For GaInP2 (P3m1) I look for the strain along [0001] under uniaxial stress that brings the mean nearest-neighbour distance to 2.4058 Å, give or take 0.0010 Å, using PBEsol in VASP. Runs are possible at 0, +1.2, +2.4 and +3.6 % only, so I have to work with those points.

At +1.2 % the first run gives 2.4141 Å. The last result is too high, and stretching a crystal usually moves its atoms apart. I therefore chose 0 % as the next setting. Result: 2.4054 Å. That is within the tolerance, so I stop here after two runs. Interpolated between the runs, the value would be exactly 2.4058 Å at roughly +0.06 %.